The aim is to find, among 10 crystals that contain bismuth, a crystal whose band gap is 2.7 eV within 0.1 eV. Each candidate is calculated in turn with HSE06 in the unnamed plane-wave code. The structures were not relaxed with the method used here but with r2SCAN. The table gives the known mean atomic mass for every candidate.

```
candidate      structure  mean atomic mass (u)
La2BiTe         I4_1/amd                   154
LaAl2BiO6            R32                    50
LaNiBi      half-Heusler                   136
GaIn5BiP5           Pmm2                    84
SrBi2O6            P-31m                    67
TaNbBi2O10            Pm                    61
SrBiAsO6            P312                    52
SrTiBi2O6         P4/mmm                    65
InBiS2            P2_1/m                    97
Rb3Ag3Bi2          P-6m2                   125
```

Among crystals that contain bismuth, a higher mean atomic mass mostly goes with a smaller band gap. This is known from earlier results. We use it to choose the next candidate. The first candidate is LaAl2BiO6, with a band gap of 3.8 eV. Too high a result calls for a higher mean atomic mass. The candidate SrBi2O6, at 67 u, gives 2.8 eV. This value is within the tolerance. The search ends with this crystal, after two runs.